For MgZn2O3 (Cm), the question is which biaxial strain in the (001) plane gives a strain normal to the plane of −0.973 % within 0.200 %. It is answered with PET-OMAD-S calculations, run in UPET. The choice is limited to -1.5, -0.75, +0.75 and +1.5 %, since these are the only settings at which runs can be made.

The search starts at +1.5 %, with a result of −1.784 %. It is known that a crystal that is stretched in a plane usually gets thinner across it. As the value obtained so far is too low, the search moves to −0.75 %, and the result there is 0.859 %. Following a straight line through the last two runs, the target lies near +0.81 %. The next run uses +0.75 %, the nearest setting, and gives −0.890 %. Since this falls within the tolerance, the search is complete after three runs.